Finding the pressure that gives Sr2ZrTiO6 (Amm2) the wanted lattice parameter c

We look for the pressure at which Sr2ZrTiO6 (Amm2) has a lattice parameter c of 5.768 Å, within 0.007 Å, and run PET-OMat-S calculations in UPET to find it. We pick the answer from 0, 2, 4, 6 and 8 GPa, because those are the only settings we can run.

At 2 GPa, the first calculation yields 5.835 Å.

The current value is too high. Physics tells us that pressure usually shortens the lattice parameters. On that basis we pick 4 GPa next and get 5.798 Å.

The linear estimate from the last two runs points to about 5.6 GPa, so we run the nearest setting, 6 GPa, and get 5.765 Å.

That is close enough to the target of 5.768 Å, and the search ends.